# Finding the biaxial strain in the (100) plane for a set mean nearest-neighbour distance in Al2Ga3In3N8 (Cm)

The task is to find the biaxial strain in the (100) plane that brings the mean nearest-neighbour distance of Al2Ga3In3N8 (Cm) to 1.960 Å, within 0.002 Å. Each run uses PET-MAD-S 1.6 in UPET 0.3.1. Runs are possible at -3, -1.5, 0, +1.5 and +3 % only.

At -3 %, the first calculation gives 1.938 Å.

So far the result is too low, and stretching a crystal usually moves its atoms apart. The next run therefore uses 0 % and yields 1.960 Å.

This meets the target of 1.960 Å within the tolerance, so no further run follows.